# Finding the biaxial strain in the (0001) plane that gives Te (P3_121) a target density

We want the density of Te (P3_121) to come to 6.598 g/cm³, give or take 0.010 g/cm³, and we look for the biaxial strain in the (0001) plane that does this. Each run is a PET-OMat-S+D3(BJ) calculation in UPET. The available settings are -3, -1.5, 0, +1.5 and +3 %, and no others can be used for a run.

We begin with 0 %, which gives 6.470 g/cm³. The value so far is too low. Since stretching a crystal usually lowers its density, the next run uses -1.5 %, which gives 6.530 g/cm³. From the last two runs, a straight line suggests -3.2 %. We take the nearest available setting, -3 %, and obtain 6.601 g/cm³. This matches the target of 6.598 g/cm³ within the tolerance, so the search stops after three runs.